For Ga2In6Te3Se5 (Pm), the share of In replaced by Al was sought at which the density equals 4.7 g/cm³ to within 0.1 g/cm³, using GPAW 26.7.0 with PBE+D3(BJ). Calculations are available only at 0, 16.7, 66.7, 83.3 and 100 %.

The first run, at 0 %, gave 5.5 g/cm³. A value that was too high was obtained with the first run, which used an extreme setting. Settings on one side only are left to be tried. 66.7 % was run next and yielded 4.7 g/cm³. This lies within the tolerance, and the search was completed.